Here we search for the strain along [11-20] under uniaxial stress that brings the minimum direct gap of MgTe (wurtzite) to 2.41 eV, to within 0.01 eV. Each trial is a calculation with LDA in VASP. Only -3, -2, -1 and 0 % are available as settings for the runs, and any answer must be chosen from among them.

A first run at -3 % gives us 2.33 eV. Since the first run sat at the edge of the available settings and its value was too low, all remaining candidates lie on one side. Of these, -2 % comes next, and it gives 2.37 eV. If we draw a straight line through the two most recent results, it meets the target near -1.0 %. We therefore run at -1 %, the closest available setting, and get 2.41 eV. This is close enough to 2.41 eV to count as a match, so no further runs are needed. In total we made three runs.